## Search among crystals with the wurtzite structure for a wanted basal-plane lattice thermal conductivity at 300 K

This search went through 10 crystals with the wurtzite structure to find one with a basal-plane lattice thermal conductivity at 300 K of 289.82 W/(m K), within 20.00 W/(m K), with the basal-plane lattice thermal conductivity at 300 K obtained for each candidate in turn from PET-MAD-S 1.6 calculations in UPET 0.3.1. The Debye temperature of each candidate was already known from earlier calculations and is listed below.

```
candidate  elastic Debye temperature (K)
MgO                                577.5
SiC                               1098.8
ZnSe                               272.6
ZnTe                               224.7
SiGe                               421.4
MgSe                               258.3
CdSe                               187.0
AlN                                939.5
ZnS                                349.7
BN                                1871.1
```

The choice of the next candidate followed earlier results for crystals with the wurtzite structure, in which a higher Debye temperature was mostly accompanied by a higher basal-plane lattice thermal conductivity at 300 K.

MgSe was taken first, and its basal-plane lattice thermal conductivity at 300 K came out at 21.80 W/(m K). Since the value was too low, the next candidate had a higher Debye temperature. This was AlN, with a Debye temperature of 939.5 K, and it gave 284.51 W/(m K). With this result close enough to 289.82 W/(m K), the search among the crystals was complete.